GaIn3Te4 (I422): density as controlled by biaxial strain in the (110) plane

The question addressed here is what biaxial strain in the (110) plane gives GaIn3Te4 (I422) a density of 5.837 g/cm³, to within 0.020 g/cm³. Each step is a calculation with r2SCAN, carried out in VASP. The available settings are limited to -3, -1.5, 0, +1.5 and +3 %.

A first calculation at 0 % returns 5.956 g/cm³. The current value is too high, and stretching a crystal usually lowers its density. The search therefore continued with +1.5 %, which produced 5.834 g/cm³.

As this is close enough to the target of 5.837 g/cm³, no further runs were needed. By interpolation, the value of exactly 5.837 g/cm³ corresponds to roughly +1.46 %.